### Finding the pressure at which Au5HCl4 (I4/mmm) reaches a given minimum direct gap

A value of the pressure is looked for at which the minimum direct gap of Au5HCl4 (I4/mmm) lies within 0.01 eV of 0.38 eV. The calculations are done in VASP 6.6.1 with r2SCAN+D4. The crystal structures used here had been relaxed beforehand with a different method, r2SCAN+D3(BJ). It should be kept in mind that runs are possible at 0, 1.5, 3 and 4.5 GPa and at no other settings.

The search is started at 0 GPa, where 0.22 eV is obtained.

The first run was made at an end of the range, and the value obtained was too low. Only the settings on one side therefore remain, so 3 GPa is tried next. It gives 0.30 eV.

Since the last step was in the right direction but too short, the next run is made at 4.5 GPa, further along. It gives 0.38 eV.

The target is therefore met within the tolerance, and the search ends here after three runs.